At what biaxial strain in the (100) plane does TiSi (Pnma) reach a volume per atom of 14.69 Å³, within 0.02 Å³? Calculations with HSE06 in the unnamed code can answer that, as follows. Only the following settings can be run: -0.8, 0, +0.8 and +1.6 %.

The first run, at 0 %, gives 14.56 Å³.

The value so far is too low. Since stretching a crystal usually gives it more volume, the next setting to try is +0.8 %, which gives 14.69 Å³.

That is within tolerance of the target, so the search stops here.